# Worked example: searching crystals that contain indium for a target minimum optical phonon frequency

Here is a search problem. Which of these 9 crystals that contain indium has a minimum optical phonon frequency of 79.0 cm⁻¹ to within 2.0 cm⁻¹? We answer it with UPET at the PET-OMat-S level, one candidate after another.

For each candidate, the bulk modulus is known from earlier calculations and is shown in the table.

```
candidate     structure  bulk modulus (GPa)
AlInAu2O4          R-3m               135.9
Al2Ga3In3Sb8       P3m1                41.3
Al2In2AsN5          R3m               127.8
YSc4InN6             Cm               178.9
Al11In             Amm2                67.4
In6Sb5P           P-4m2                40.6
In7As3P4            R3m                53.0
MgTiIn2S6            R3                70.2
LiInTe2             R3m                20.4
```

Among crystals that contain indium, a higher bulk modulus has mostly gone with a higher minimum optical phonon frequency in earlier results, which tells us where to look. Starting with In7As3P4, we get 27.2 cm⁻¹. This is too low, so a crystal with a higher bulk modulus is chosen next: AlInAu2O4, with a bulk modulus of 135.9 GPa. It gives 44.0 cm⁻¹. Being below the target, the result points to a higher bulk modulus. For YSc4InN6 (bulk modulus 178.9 GPa), the calculation gave 116.1 cm⁻¹. The search ends without finding a suitable crystal. By our rule and the values computed so far, the bulk modulus should lie between 135.9 GPa and 178.9 GPa, yet none of the remaining candidates falls there. The closest result was for AlInAu2O4, which gave 44.0 cm⁻¹.